Biaxial strain in the (001) plane needed for a chosen volume per atom in AlB2N3 (Cm)

Target: a volume per atom of 9.00 Å³ for AlB2N3 (Cm), within 0.02 Å³. Setting: biaxial strain in the (001) plane. Method: rev-vdW-DF2 in VASP. For this, the options are -1, 0, +1 and +2 %, with nothing outside that list.

The first run, at 0 %, gives 8.69 Å³. The value so far is too low. Since stretching a crystal usually gives it more volume, the next run uses +1 %, which gives 8.84 Å³.

A linear estimate from the last two runs points to about +2.1 %. The closest setting we can use is +2 %, and it gives 9.00 Å³. That falls within tolerance, which finishes the search in three runs.